Finding the thickness of a film with (001) faces that gives ScN (rock salt) a chosen ionisation energy

At which thickness of a film with (001) faces does the ionisation energy of ScN (rock salt) come to 3.558 eV, within 0.010 eV? We determine this with PBE in Quantum ESPRESSO. Calculations are possible at 4.5, 6.8, 9 and 11.3 Å and at no intermediate or further settings.

The search begins at 9 Å, where the result is 3.535 eV. The value is too low. With only one run we cannot tell the direction, so we try 11.3 Å as well and obtain 3.561 eV. With this value inside the tolerance, no further run is needed.